To find out at which strain along [010] under uniaxial stress the volume per atom of K3Ca2SbO6 (Fddd) equals 14.528 Å³ within 0.010 Å³, a series of PBEsol runs was made in VASP 6.6.1. Keep in mind that results exist only at -3.6, -2.4, -1.2 and 0 %.

A first calculation at 0 % comes out at 14.785 Å³.

The value so far is too high. Since stretching a crystal usually gives it more volume, the next setting to try is −2.4 %, which gives 14.614 Å³.

From the last two runs, a linear estimate gives roughly −3.6 %. The next run is at −3.6 %, the nearest available, and gives 14.534 Å³.

This lands within the tolerance around the target of 14.528 Å³, so no further runs are needed.